### Density of states near the Fermi level of CaSi (Cmcm) as a function of thickness of a film with (100) faces

The question is: what thickness of a film with (100) faces brings the density of states near the Fermi level of CaSi (Cmcm) to 0.76 states/eV per atom, to within 0.03 states/eV per atom? The calculations use LDA in CP2K. The structures used here are not relaxed with the same method. They were relaxed earlier with PBEsol. For this question, the set of allowed settings is fixed: 4.5, 6.7, 9 and 11.2 Å.

We start at 11.2 Å. The result is 0.54 states/eV per atom. The result of the first run, made at the edge of the range of settings, was below the target. This leaves settings on one side only. Of these, 6.7 Å is run next, with the result 0.77 states/eV per atom. The value is close enough to the target of 0.76 states/eV per atom, so no further run is needed.